Finding a crystal with a chosen band gap among crystals of space group Cm that contain phosphorus

In this example we had 14 crystals of space group Cm that contain phosphorus and wanted to find one with a band gap of 0.79 eV, within 0.06 eV. We calculated the band gap with PBE in Quantum ESPRESSO, one candidate at a time. For every candidate, the mean atomic mass was known in advance. It is given in the table below.

| candidate | mean atomic mass (u) |
|---|---|
| Al3As2P | 44 |
| AlGa3P4 | 45 |
| Ga6As5P | 69 |
| AlGaIn4AsP5 | 65 |
| Ga6SbAs3PN | 67 |
| Na5Sb5P6H2 | 51 |
| Al2Ga3Sb3AsP | 73 |
| Al6As5P | 47 |
| AlGaIn2As2P2 | 67 |
| Ga2InP3 | 58 |
| Al2Ga2As2PN | 49 |
| Al5InAs3P3 | 47 |
| AlBP2 | 25 |
| In6As5P | 91 |

We used a trend seen in earlier results for crystals of space group Cm that contain phosphorus: those with a higher mean atomic mass mostly had a smaller band gap. This guided which candidate we picked. As the first candidate we took In6As5P. The result was 0.00 eV. Since the value was too low, the next candidate needed a lower mean atomic mass. We took Ga6SbAs3PN (67 u), which gave 0.00 eV. The last value was too low, so we looked for a lower mean atomic mass. With 44 u, Al3As2P fit, and it gave 1.46 eV. A straight line through the last two results put the target at a mean atomic mass of about 55 u. Of the candidates left, Ga2InP3 came nearest (58 u), and it gave 0.77 eV. The value lay within the tolerance, so this crystal was the one, and the search was complete after four runs.